### Looking through crystals of space group Pmn2_1 that contain boron for a set lattice parameter a

The task is to find, among 9 crystals of space group Pmn2_1 that contain boron, one with a lattice parameter a of 4.3801 Å, give or take 0.0600 Å. Each candidate is calculated in turn with PBE in GPAW. For every candidate, the mean atomic mass is already known:

```
candidate  mean atomic mass (u)
SrMgB8                    19.84
FeCoB2                    34.10
ZnNiB                     44.96
FeNiB2                    34.04
GaBAs2                    57.59
Os2B3C                    70.82
Ir2B3C                    71.48
CoNiB2                    34.81
CaMgB8                    15.09
```

Among crystals of space group Pmn2_1 that contain boron, a higher mean atomic mass usually goes with a smaller lattice parameter a. The search uses this as a guide.

The first calculation is for GaBAs2. It yields 3.7047 Å.

The result is too low. The next pick is FeCoB2, with a lower mean atomic mass of 34.10 u. It returns 2.9932 Å.

The result for FeCoB2 moved away from the target, against the rule of thumb. So the mean atomic mass is not all that counts. The search goes on. Since the value is too low, the search moves to a lower mean atomic mass and takes SrMgB8 (19.84 u), which yields 4.4254 Å.

It lies within the tolerance, so this is the crystal that was sought. The search took three runs.